### Screening crystals of space group I-4m2 by estimated Vickers hardness

Among 13 crystals of space group I-4m2, we seek one with an estimated Vickers hardness of 3.1 GPa within 0.2 GPa. The calculations use PET-OMat-S+D3(BJ) as implemented in UPET 0.3.1, one candidate at a time.

For each candidate, the formation energy is known from previous calculations. These values are shown below.

```
candidate  formation energy (eV/atom)
GaIn2Sb3                       -0.038
Al2InAs2P                      -0.356
Al5Sb2P3                       -0.310
Al2GaP2N                       -0.627
GaIn2N3                        -0.194
GaIn2P3                        -0.240
GaIn2As2P                      -0.201
GaIn2As3                       -0.191
Al6GaP7                        -0.553
In2BAs2P                        0.115
Al5As2P3                       -0.506
Al2GaAsP2                      -0.458
Al2GaSbP2                      -0.290
```

The choice of candidates follows a trend in earlier results for crystals of space group I-4m2. There, a higher formation energy mostly comes with a lower estimated Vickers hardness.

We compute Al2GaSbP2 first and obtain 5.5 GPa. The value lies above the target, so we move to a higher formation energy. GaIn2Sb3 has -0.038 eV/atom and gives 3.1 GPa. This crystal is therefore the one sought, and the search ends.